## Which biaxial strain in the (001) plane gives Si2GeSn (P-4m2) the density we want?

The task is to find the biaxial strain in the (001) plane at which Si2GeSn (P-4m2) has a density of 4.477 g/cm³, within 0.010 g/cm³. I use LDA in Quantum ESPRESSO 7.5 for the calculations. I can only run the calculations at -2.4, -1.2, 0, +1.2 and +2.4 %, so the answer must be picked from these settings.

I start at 0 % and get 4.383 g/cm³. With the value too low, I look at what we know: stretching a crystal usually lowers its density. This points me to -2.4 %, and that run gives 4.514 g/cm³. Drawing a straight line through the last two results, I expect the target near -1.7 %. I run the closest available setting, -1.2 %, and get 4.446 g/cm³. The search ends without a match. The target of 4.477 g/cm³ lies between the results for -2.4 % and -1.2 %, which are neighbours, yet both miss the tolerance. I report -1.2 % as the closest, with 4.446 g/cm³. Interpolating linearly between the two gives about -1.7 %.